The question is which pressure brings the lattice parameter c of Si5Ge4Sn3C4 (P3m1) to 24.8672 Å, with a tolerance of 0.0200 Å. It is answered with PET-OMAD-S calculations in UPET. No runs can be made at settings other than 0, 2.5, 5, 7.5 and 10 GPa.

Starting at 2.5 GPa, the result is 24.7444 Å.

The last result is too low. Given that pressure usually shortens the lattice parameters, the search moves to 0 GPa. This setting yields 24.8676 Å.

This meets the target within the tolerance. The search ends after two runs.